Which of 12 crystals of three elements has an onset of strong absorption of 6.0 eV, within 0.2 eV? We calculate the onset of strong absorption for one candidate at a time with TASK in VASP 6.6.1. Before these calculations, all structures were relaxed with r2SCAN. Earlier calculations give the band gap of each candidate, as listed below.

| candidate | structure | band gap (eV) |
|---|---|---|
| LaSeO | Cmce | 1.25 |
| PbTiO3 | cubic perovskite | 2.41 |
| Ba3PdO4 | I4/mmm | 2.49 |
| LaAlO3 | R-3c | 5.21 |
| Ta2ZnO6 | P4_2/mnm | 4.01 |
| Mn3MoO6 | R-3 | 0.54 |
| Mn3WO6 | R-3 | 1.63 |
| Si3Sn3N8 | Pm | 2.64 |
| W3MoO12 | I4mm | 1.03 |
| Ti3Bi4O12 | I4/mmm | 2.44 |
| LaSO | Cmce | 2.29 |
| BaSnO3 | cubic perovskite | 2.25 |

Earlier work on crystals of three elements suggests a helpful rule for them: where the band gap is larger, the onset of strong absorption is mostly higher as well. This guides the choice.

1. Starting with Mn3MoO6, the calculation gives 0.8 eV.
2. Since the result is below the target, the next candidate should have a larger band gap. We pick Ta2ZnO6 (4.01 eV), which gives 4.6 eV.
3. The value falls short, so we move to LaAlO3, with a larger band gap of 5.21 eV, and obtain 5.9 eV.

That settles it: this is the crystal the search set out to find.